Picking one of the crystals that contain gallium by its volume per atom

The task was to find a crystal with a volume per atom of 23.190 Å³, within 0.600 Å³, among 12 crystals that contain gallium. Calculations used WC in SIESTA 5.4.2, one crystal after another. The mean atomic mass did not need calculating. It was known for all candidates, as follows.

```
candidate,structure,mean atomic mass (u)
Li3AlGa2S5O,Cm,30
GaCuS2,I-42d,49
GaN,R-3m,42
GaGeBiS4,I-4m2,69
CaGaCuP2,I-4m2,47
Sc3Zn2GaO8,R-3m,33
AlGa2InAs2N2,P3m1,57
GaInAs2,R3m,84
GaAlP2,Pmc2_1,40
Ga3CuP2Te2,P-4m2,74
GaInTe2,I222,110
GaSn,NiAs type,94
```

We relied on a trend seen in crystals that contain gallium. Where the mean atomic mass was higher, the volume per atom was mostly larger too. The next candidate was picked on that basis.

The search began with CaGaCuP2, which gave 17.763 Å³.

The value fell short, so we moved to a higher mean atomic mass. Ga3CuP2Te2, at 74 u, gave 23.838 Å³.

We drew a straight line through the last two results. It reached the target at a mean atomic mass of about 71 u. The closest remaining candidate was GaGeBiS4 (69 u). It gave 21.770 Å³.

The search ended without a match. The results so far and the search rule put the wanted mean atomic mass between 69 u and 74 u. No untried candidate lay in that range. The closest result was that of Ga3CuP2Te2, at 23.838 Å³.